The objective is to find, among 12 crystals that contain magnesium, a crystal whose Young's modulus is 62.5 GPa within 7.0 GPa. Each candidate is calculated separately with PBEsol in VASP. Values of the mean nearest-neighbour distance from earlier calculations are available for all candidates and are tabulated below.

```
candidate        structure  mean nearest-neighbour distance (Å)
YMg2SbC             P4/mmm                                 2.44
MgIn2O4             spinel                                 2.07
Mg3BiAs               C2/m                                 2.74
MgZn2O3               P3m1                                 1.97
BaMgGe        half-Heusler                                 3.14
Na2MgSnSe3S             Cm                                 2.55
MgSiP2               I-42d                                 2.32
Mg3SeO6                R-3                                 1.88
Mg4GaInAg2S8          Amm2                                 2.40
MgZn2CdS4              R3m                                 2.36
Mg2SnO4             spinel                                 2.01
CaMgSi2O6              R-3                                 1.86
```

For crystals that contain magnesium, earlier results indicate that the Young's modulus is mostly lower where the mean nearest-neighbour distance is larger. This trend is used to select the next candidate.

Starting with BaMgGe, the calculation yields a Young's modulus of 24.3 GPa.

To raise the result, the next crystal has a smaller mean nearest-neighbour distance: Mg3BiAs, at 2.74 Å. Its calculation gives 48.9 GPa.

A straight line through the last two results puts the target at a mean nearest-neighbour distance of about 2.52 Å. Of the remaining candidates, Na2MgSnSe3S comes nearest (2.55 Å), and it gives 16.3 GPa.

The result for Na2MgSnSe3S moved away from the target, contrary to the rule of thumb. This indicates that the mean nearest-neighbour distance is not the sole factor. The search continues. Since the result falls short of the target, the next candidate should have a smaller mean nearest-neighbour distance. This is MgZn2CdS4 (2.36 Å), which gives 62.8 GPa.

This crystal meets the target of 62.5 GPa within the tolerance and is the one sought.